Objective: find the share of Li replaced by Na at which the volume per atom of LiTaO3 (R-3c) reaches 10.7 Å³ within 0.1 Å³. Each run is a PBEsol calculation in VASP. Runs are available only at the following settings: 0, 25, 50, 75 and 100 %.

At 50 %, the calculated value is 11.3 Å³. This is above the target. One run does not show in which direction to move, so a second run is made at 75 %. It gives 11.6 Å³.

The last step went in the wrong direction. The next run is at 25 %, on the other side, and gives 10.9 Å³. The last two results, joined by a straight line, put the target near 11 %. The run is made at 0 %, the closest available setting, and gives 10.6 Å³. This meets the target within the tolerance, which concludes the search.